We look for the strain along [100] under uniaxial stress that brings the uniaxial stress of Al2In2S5O (C2) to -2.322 GPa, allowing a tolerance of 0.200 GPa. The calculations use r2SCAN in the unnamed plane-wave code. Calculations are available only at -2, -1, +1 and +2 %, so the answer has to be one of these settings.

At -1 %, the starting point, the result is -1.078 GPa. At present the result is too high. We know that more stretching needs more tensile stress, and this points towards -2 %. That setting gives -2.233 GPa. That is close enough to -2.322 GPa, and the search stops after two runs.